Searching crystals of space group P-4m2 for a target maximum zone-centre phonon frequency without LO shift

Calculations with PET-OMat-S in UPET are run on one candidate at a time to find which of 9 crystals of space group P-4m2 has a maximum zone-centre phonon frequency without LO shift of 539 cm⁻¹, within 20 cm⁻¹.

Earlier calculations supply the mean nearest-neighbour distance of the candidates, and the table below gathers these values.

```
candidate    mean nearest-neighbour distance (Å)
Mn4Co2SiGe                                 2.451
LiNd2AgBi4                                 3.117
LuMgZn3In3                                 2.999
Li2FeCoP2                                  2.342
Ti3C2F                                     2.197
Sr3Hf3In2C2                                2.581
Al2GaBiSb4                                 2.751
AgInTe2                                    2.818
V3Ga2Ni3N2                                 2.074
```

Since earlier results for crystals of space group P-4m2 show that those with a larger mean nearest-neighbour distance mostly have a lower maximum zone-centre phonon frequency without LO shift, the mean nearest-neighbour distance served as a guide in choosing the next candidate. The search starts with Al2GaBiSb4, whose maximum zone-centre phonon frequency without LO shift comes out at 300 cm⁻¹. The result is too low. A crystal with a smaller mean nearest-neighbour distance is chosen next, namely Ti3C2F, with 2.197 Å, and the calculation gives 574 cm⁻¹. Drawing a straight line through the two most recent results places the target near a mean nearest-neighbour distance of 2.268 Å. The nearest remaining candidate is Li2FeCoP2 (2.342 Å), which yields 403 cm⁻¹. The search therefore closed without finding a suitable crystal. Both the rule that guided it and the values obtained so far suggest a mean nearest-neighbour distance between 2.197 Å and 2.342 Å, yet none of the candidates still untried lies within those bounds. The value for Ti3C2F, 574 cm⁻¹, was the closest one reached.